The search here runs through 16 crystals of space group I4/mmm that contain aluminium, looking for a formation energy of 0.20 eV/atom within 0.04 eV/atom. Each candidate is calculated in turn with LDA, using VASP.

Earlier calculations already give the volume per atom of each candidate, as the table shows.

```
candidate  volume per atom (Å³)
KZn2Al2                  20.612
Al3Mo                    14.576
Al6Cu2Ru                 15.710
VAl3                     14.090
Zn2AlCu5                 11.769
Al4CuW                   17.147
TiAl3                    15.210
RbZn2Al2                 21.808
AlCuPt2                  13.390
Al3W                     14.639
CsZn2Al2                 23.165
CaAl2                    20.871
Al4CuMo                  17.020
YAl3N4                   10.004
AlCuPd2                  13.086
Al3Cu4                   12.432
```

Earlier results for crystals of space group I4/mmm that contain aluminium show that those with a larger volume per atom mostly have a higher formation energy as well, which helps guide the choice.

The first candidate is Al3W, and its formation energy comes out as −0.11 eV/atom. To bring the value up, a crystal with a larger volume per atom is chosen: Al4CuW, at 17.147 Å³. It gives −0.14 eV/atom. The result for Al4CuW moved away from the target, against the rule of thumb, so volume per atom is not all that counts. The search goes on. Since the value is below the target, KZn2Al2 follows, its volume per atom of 20.612 Å³ being larger. It returns 0.10 eV/atom. The last two points suggest, along a straight line, a volume per atom near 22.056 Å³. Among those left, RbZn2Al2 is closest at 21.808 Å³, and its result is 0.15 eV/atom. A straight line through the last two results puts the target at a volume per atom of about 23.004 Å³. Of the candidates left, CsZn2Al2 comes nearest (23.165 Å³), and it gives 0.20 eV/atom. This is the crystal the search was looking for, found after five runs.